Finding the biaxial strain in the (001) plane that gives GaP (zinc blende) a chosen longitudinal speed of sound

The question is which biaxial strain in the (001) plane brings the longitudinal speed of sound of GaP (zinc blende) to 6.17 km/s, within 0.01 km/s. Runs with PBEsol in Quantum ESPRESSO 7.5 are used to find it. The calculations are available only at the following settings: -2.4, -1.2, 0, +1.2 and +2.4 %.

At 0 %, the result is 6.11 km/s. The value falls short of the target. A second setting, -2.4 %, is tried to see how the result responds. It gives 6.24 km/s. A linear estimate puts the target at roughly -1.1 %. The nearest setting, -1.2 %, gives 6.17 km/s. With this result, the target of 6.17 km/s is met within the tolerance. The search is complete.